This section determines the strain along [11-20] under uniaxial stress that brings the volume per atom of Sc2O3 (R3m) to 12.640 Å³, to within 0.004 Å³, using rigid-ion Morse as implemented in LAMMPS 22 Jul 2025. Calculations are available only at the settings -2.4, -1.2, 0, +1.2 and +2.4 %.

The initial run is made at -2.4 % and gives 12.619 Å³. At this stage the value was too low. It is known that stretching a crystal usually gives it more volume. The search therefore turned to 0 %, and the result was 12.653 Å³. A straight line through the last two runs reaches the target at about -0.9 %. The nearest available setting is -1.2 %, which gives 12.632 Å³. No available setting meets the tolerance. The settings -1.2 % and 0 % are neighbours, and the target of 12.640 Å³ lies between their results, but neither result is close enough. The closer of the two is -1.2 %, with 12.632 Å³. A straight line between the two results reaches the target at about -0.7 %.

The following table summarizes every run in the order in which it was performed.

```
strain (%)  volume per atom (Å³)
-2.4                      12.619
0                         12.653
-1.2                      12.632
```